We want the density of Al2Ga4PN5 (P3m1) at 4.58 g/cm³, within 0.01 g/cm³, and need the biaxial strain in the (0001) plane that gets us there. Method: PBE, program: VASP. The available settings are limited to -1.2, 0, +1.2 and +2.4 %, and the answer must be sought among these.

First run at 0 %: 4.75 g/cm³. The value so far is too high. Since stretching a crystal usually lowers its density, the next run uses +2.4 %, which gives 4.58 g/cm³. Good enough. At +2.4 % the result is 4.58 g/cm³, so we stop here after two runs.